We seek the biaxial strain in the (100) plane that brings the mean nearest-neighbour distance of RbLaTiO4 (I4mm) to 2.167 Å, within 0.001 Å, using PBEsol calculations in VASP 6.6.1. The admissible settings are -2.4, -1.6, -0.8 and 0 %, and no others.

The first run is at -0.8 % and gives 2.171 Å.
The value so far is too high. Since stretching a crystal usually moves its atoms apart, the next setting is -2.4 %, on the side this indicates. It gives 2.163 Å.
Estimate (straight line, last two runs): -1.60 %. Available setting closest to it: -1.6 %, with 2.167 Å.
This is within the tolerance, and the search ends.